**Matching a target change in volume per atom within sulfur-doped crystals that contain chlorine**

Among 8 sulfur-doped crystals that contain chlorine, I want one whose change in volume per atom is -0.897 %, within 0.040 %. I run PBE+D3(BJ) in the unnamed plane-wave code, one candidate after another.

From previous calculations, the candidates have the following distances to the site's neighbours:

```
candidate  crystal structure                                                               defect  mean distance to neighbours (Å)
ZrPCl                   P3m1  S-doped, +2.4% biaxial strain in the (0001) plane, cell of 27 atoms                           2.5884
CaCl2                   R-3m                                            S-doped, cell of 48 atoms                           2.9036
Ti2BrN2Cl               Pmm2                                            S-doped, cell of 24 atoms                           2.4091
Cd2BrCl3                P3m1                                            S-doped, cell of 24 atoms                           2.6031
ScCl3                    R-3  S-doped, +1.5% biaxial strain in the (0001) plane, cell of 32 atoms                           2.5548
VBrCl                     Cm                                            S-doped, cell of 36 atoms                           2.3276
HfTiCl8                   P2                                            S-doped, cell of 30 atoms                           2.5201
Ir2Br3Cl3                 Pm                                            S-doped, cell of 32 atoms                           2.2486
```

Previous results for sulfur-doped crystals that contain chlorine link distance to the site's neighbours and change in volume per atom. Those with a larger distance to the site's neighbours mostly have a smaller change in volume per atom, and I choose on that basis.

1. I begin with S-doped Ir2Br3Cl3 and get a change in volume per atom of -0.373 %.
2. That is above the target. Next is S-doped Ti2BrN2Cl, with a larger distance to the site's neighbours of 2.4091 Å. Result: -0.924 %.

This is the crystal I was looking for.